The question here is at which pressure the Fermi velocity of LaS (rock salt) reaches 6.902 ×10⁵ m/s, within 0.020 ×10⁵ m/s. We answer it with PBE calculations in VASP 6.6.1. The available settings are limited to 0, 1, 2 and 3 GPa.

At 2 GPa, the first calculation yields 6.957 ×10⁵ m/s. Since the value is too high and one run shows no direction, we add a run at 1 GPa. It comes out at 6.868 ×10⁵ m/s. Neither 1 GPa nor 2 GPa, which are neighbours among the settings, gives a result within the tolerance, although the target of 6.902 ×10⁵ m/s lies between their results. The closest is 1 GPa, with 6.868 ×10⁵ m/s. A straight line between the two points reaches the target at about 1.4 GPa.